Screening crystals that contain barium by volume per atom

The task is to find which of 14 crystals that contain barium has a volume per atom of 19.49 Å³, within 0.50 Å³. The volume per atom is calculated for one candidate at a time, with MACE-MPA-0 in MACE. The mean atomic mass of every candidate is already known. It is listed below.

```json
[
  {"candidate": "Ba2SrCaTi4O12", "structure": "I4/mmm", "mean atomic mass (u)": 39.3},
  {"candidate": "Ba2SrCa3Hg4", "structure": "Pm", "mean atomic mass (u)": 128.5},
  {"candidate": "BaTaO3", "structure": "cubic perovskite", "mean atomic mass (u)": 73.3},
  {"candidate": "BaSnSO2", "structure": "P4/mmm", "mean atomic mass (u)": 64.0},
  {"candidate": "BaTiSe3", "structure": "Amm2", "mean atomic mass (u)": 84.4},
  {"candidate": "BaNb2PbO6", "structure": "P4mm", "mean atomic mass (u)": 62.6},
  {"candidate": "BaSb2O6", "structure": "P-31m", "mean atomic mass (u)": 53.0},
  {"candidate": "Ba2ZrPbO6", "structure": "P4/mmm", "mean atomic mass (u)": 66.9},
  {"candidate": "Ba2MnCoO6", "structure": "P4/mmm", "mean atomic mass (u)": 48.5},
  {"candidate": "KBaFe4As4", "structure": "C2/m", "mean atomic mass (u)": 69.9},
  {"candidate": "Ba2CaSn3O9", "structure": "P4/mmm", "mean atomic mass (u)": 54.3},
  {"candidate": "Ba3VRhO7", "structure": "I4mm", "mean atomic mass (u)": 56.5},
  {"candidate": "Ba2ZnHgO4", "structure": "P4/mmm", "mean atomic mass (u)": 75.6},
  {"candidate": "BaZrAl4Si2Ge2", "structure": "P2/m", "mean atomic mass (u)": 53.8}
]
```

Among crystals that contain barium, a higher mean atomic mass mostly goes with a larger volume per atom. Earlier results show this. The choice of candidate follows from it. Ba2SrCa3Hg4 is calculated first. Its volume per atom is 35.98 Å³. The result is above the target. So a crystal with a lower mean atomic mass comes next: BaTaO3, at 73.3 u. It yields 14.13 Å³. A linear estimate from the last two results points to a mean atomic mass near 86.8 u. The closest candidate left is BaTiSe3, with 84.4 u. Its result is 26.60 Å³. The last two results define a straight line. It reaches the target at a mean atomic mass of roughly 78.1 u. Ba2ZnHgO4, at 75.6 u, is the nearest remaining crystal. It yields 19.40 Å³. This crystal is the one sought. The search ends.